A Fermi velocity of 2.704 ×10⁵ m/s, to within 0.080 ×10⁵ m/s, is sought among 11 crystals that contain cobalt. Each candidate in turn is calculated with MS-B86bl in VASP 6.6.1. The search is guided by the mean atomic mass, known for all candidates and given below.

```
candidate   structure  mean atomic mass (u)
MnCo        CsCl type                    57
TaAlCoRu         P4mm                    92
CoSi        CsCl type                    44
VCo3       Cu3Au type                    57
MnCo2Pb       Heusler                    95
Co3Pt      Cu3Au type                    93
TaAlCoPt         P4mm                   115
AlCoNiIr         Pmmm                    84
ZrCo        CsCl type                    75
VCo         CsCl type                    55
TaAlCoIr         P4mm                   115
```

Earlier results for crystals that contain cobalt show that those with a higher mean atomic mass mostly have a higher Fermi velocity. This trend, which holds for crystals that contain cobalt, guides the choice of candidates.

The first calculation, for AlCoNiIr, yields 3.625 ×10⁵ m/s. Too high, so the search moves to a lower mean atomic mass. VCo, at 55 u, yields 3.038 ×10⁵ m/s. This is too high, so the next candidate has a lower mean atomic mass: CoSi, with 44 u. It gives 2.743 ×10⁵ m/s. This crystal matches the target within the tolerance and is the one sought.